I want the biaxial strain in the (010) plane at which the maximum zone-centre phonon frequency without LO shift of SiGeSn2O8 (Cmm2) reaches 973.6 cm⁻¹, within 2.0 cm⁻¹. I calculate it with rigid-ion Morse in LAMMPS. The available settings are -1.5, 0, +1.5 and +3 %, and nothing in between.

At 0 % the result is 942.8 cm⁻¹. Below the target. To find the direction, I add a run at +3 %. It gives 924.3 cm⁻¹. Further from the target than before. I switch sides and run -1.5 %, which gives 973.2 cm⁻¹. This result is within the tolerance, so no further runs are needed.

The runs described above, in the order they were made:

| strain (%) | max. phonon at Γ, no LO shift (cm⁻¹) |
|---|---|
| 0 | 942.8 |
| 3 | 924.3 |
| -1.5 | 973.2 |